# Determination of the strain along [111] under uniaxial stress at which SrSnO3 (cubic perovskite) attains a prescribed minimum direct gap

The aim is to find the strain along [111] under uniaxial stress that brings the minimum direct gap of SrSnO3 (cubic perovskite) to 4.03 eV, within 0.01 eV. This is done by a sequence of calculations with PBE0@PBE in GPAW. The structures used here had previously been relaxed with PBE. The settings open to calculation are restricted to -2, -1, 0, +1 and +2 %.

A first calculation is made at -2 %, giving 4.17 eV. The first run was made at the outermost setting available, and the value it gave lies above the target. Only settings on one side therefore remain, and the next run is made at -1 %, which gives 4.15 eV. The direction of the last step was correct, but its size was too small. At 0 %, further along, 4.13 eV is obtained. The last step went in the right direction but not far enough, so the next run is made at +2 %. It gives 3.93 eV. A linear estimate from the last two runs places the target at about +1.0 %. The run is therefore made at +1 %, the nearest available setting, and yields 4.03 eV. This value lies within the tolerance of the target, so the search is concluded after five runs.